At which biaxial strain in the (100) plane would the electronic permittivity of Ta2O5 (Cmmm) come to 5.35, within 0.01? We answered this with PBE runs in VASP. The available runs covered -2, -1, 0, +1 and +2 % and no other settings.

The first run, at −1 %, gave 5.39. The result exceeded the target. To find the direction, a second run followed at −2 %, which gave 5.35. It was within the tolerance, so the search stopped there.